# Which of the crystals that contain platinum has the wanted density

Question: which of 9 crystals that contain platinum has a density of 4.20 g/cm³, within 0.40 g/cm³? The density is calculated with MACE-MPA-0 in MACE, one candidate at a time. The mean atomic mass of each candidate is already known:

```
candidate           mean atomic mass (u)
ZnPt (R-3m)                          130
PtSi (CsCl type)                     112
PtRu3 (Cu3Au type)                   125
TaPt2 (I4/mmm)                       190
ZrPtGe3S7 (I4mm)                      61
PtPb4 (Ccce)                         205
PtIr3 (Cu3Au type)                   193
Ni3Pt (P-6m2)                         93
Al2Pt (CdI2 type)                     83
```

For crystals that contain platinum, a higher mean atomic mass has mostly gone with a higher density in earlier results, and the choice follows this. The search starts with PtRu3, which gives 14.55 g/cm³. Since the value is too high, the next candidate has a lower mean atomic mass: ZrPtGe3S7, with 61 u. Result: 4.31 g/cm³. This crystal meets the target 4.20 g/cm³, and the search ends.